For MnGeO3 (R-3), the strain along [0001] under uniaxial stress is varied until the uniaxial stress reaches 3.9 GPa within 0.4 GPa, with each run calculated by PET-OMat-S in UPET 0.3.1. The choice is limited to -2, -1, +1 and +2 %, because runs were possible only at these settings.

Starting at +1 % gives a value of 2.0 GPa. Up to this point the value was too low. It is known that more stretching needs more tensile stress, so the search moved to +2 % and obtained 4.0 GPa. The run at +2 % gives 4.0 GPa, which meets the target of 3.9 GPa. In total, two runs were needed.